Among 11 crystals of three elements, find one with a shear modulus of 120.01 GPa to within 4.00 GPa. Each candidate needs its own SevenNet-l3i5+D3(BJ) calculation in SevenNet 0.13.0.

Each candidate's volume per atom is already known from earlier work. Here they are.

| candidate | structure | volume per atom (Å³) |
|---|---|---|
| GaInS2 | R3m | 24.00 |
| Sc5Al3N8 | R-3m | 10.05 |
| ZrHfO4 | Pmmn | 11.27 |
| ZrZnO3 | R3c | 11.94 |
| La3YO6 | Pm | 15.59 |
| Sn2Se3S | Cm | 25.34 |
| HfGe5N8 | R-3m | 10.65 |
| GaIn7Se8 | Cm | 29.08 |
| In2AsP | P-4m2 | 27.05 |
| ZrHf3O8 | C222 | 14.15 |
| Mg3ZnF8 | Pmmm | 11.30 |

For crystals of three elements, earlier results link volume per atom and shear modulus. Where the volume per atom is larger, the shear modulus is mostly lower. That steers the search.

Start with La3YO6. The calculated shear modulus is 26.32 GPa.

Too low. The next candidate should have a smaller volume per atom. We take Sc5Al3N8 (10.05 Å³), which gives 118.64 GPa.

That is the crystal we wanted. It took two runs.